# A screen of crystals that contain oxygen for a chosen volume per atom

Which of 14 crystals that contain oxygen has a volume per atom of 19.61 Å³, within 0.40 Å³? The volume per atom is calculated for one candidate at a time with SCAN in VASP 6.6.1. The table below lists the known mean atomic mass of every candidate.

| candidate | structure | mean atomic mass (u) |
|---|---|---|
| BaSnO3 | Imma | 60.8 |
| SrZrAl2O6 | R32 | 32.9 |
| AlPO4 | I-4 | 20.3 |
| HfO2 | P4_2/mnm | 70.2 |
| PbTiO3 | cubic perovskite | 60.6 |
| In2O3 | R-3c | 55.5 |
| BaCrO3 | cubic perovskite | 47.5 |
| Ba2TiNbO6 | Fm-3m | 51.1 |
| Si2SnPbO8 | Cmmm | 42.5 |
| ZrGeO4 | Cmmm | 38.0 |
| Cs2O | Pnnm | 93.9 |
| Ba2CaMoO6 | Fm-3m | 50.7 |
| LaSO | Cmce | 62.3 |
| TiPbBi2O6 | Pmm2 | 76.9 |

The choice of the next candidate follows a tendency seen in earlier results for crystals that contain oxygen, where a higher mean atomic mass mostly goes with a larger volume per atom.

We start with SrZrAl2O6, which gives 10.17 Å³. The result lies below the target. Moving to a higher mean atomic mass, we calculate LaSO (mean atomic mass 62.3 u) and find 19.39 Å³. The search thus ends with this crystal, which meets the target within the tolerance.